We search for the pressure that sets the band gap of Zr2HfO6 (P-3m1) to 4.90 eV within 0.01 eV. Each run uses G0W0@PBE in VASP. All structures had been relaxed with PBE before these calculations. Calculations are available only at 0, 2, 4 and 8 GPa.

We start at 0 GPa. This gives 4.84 eV. At the edge of the available range, the first setting gives a value below the target. The search is thus restricted to one side. Setting 2 GPa is tried next and yields 4.86 eV.

The change moved toward the target but fell short. The next run goes further, to 4 GPa. This yields 4.90 eV. The target, 4.90 eV, is thus met within the tolerance. In total the search took three runs.